To find a crystal with a maximum zone-centre phonon frequency without LO shift of 797 cm⁻¹, within 30 cm⁻¹, candidates from a set of 14 crystals that contain chromium are calculated one by one. The calculations use SevenNet-l3i5 in SevenNet 0.13.0.

Earlier calculations give the mean nearest-neighbour distance for every candidate, as shown in the following table.

| candidate | structure | mean nearest-neighbour distance (Å) |
|---|---|---|
| CrCo2WO8 | P2 | 1.8819 |
| CrMoN2 | Cm | 2.0608 |
| Cr6RhRuN2 | P4/mmm | 2.0579 |
| ZrCrN2 | P-3m1 | 2.1575 |
| Cr2MoSn6 | C222 | 2.9263 |
| TaCrC2 | R-3m | 2.1170 |
| CrW2MoN4 | Cm | 2.1124 |
| VCr4CuS8 | F-43m | 2.3169 |
| Ti4Cr3N7 | C2/m | 2.0630 |
| CrMo3N4 | P-3m1 | 2.1484 |
| ZnCr4GeC2 | P-6m2 | 2.1353 |
| MnCrSe2 | P4/mmm | 2.6672 |
| Ti2Cr2MoN5 | R3m | 2.0744 |
| Hf4CrN5 | I4/m | 2.2354 |

Among crystals that contain chromium, earlier results suggest that the maximum zone-centre phonon frequency without LO shift mostly falls as the mean nearest-neighbour distance rises. The search uses this to choose the next candidate. For the first candidate, CrMo3N4, the calculation gives 635 cm⁻¹. Too low, so the next choice is CrCo2WO8, whose mean nearest-neighbour distance is smaller (1.8819 Å). The result is 840 cm⁻¹. By a linear estimate from the last two results, the target corresponds to a mean nearest-neighbour distance near 1.9378 Å. The closest remaining candidate is Cr6RhRuN2 (2.0579 Å), which yields 810 cm⁻¹. This is the crystal that was looked for, found after three runs.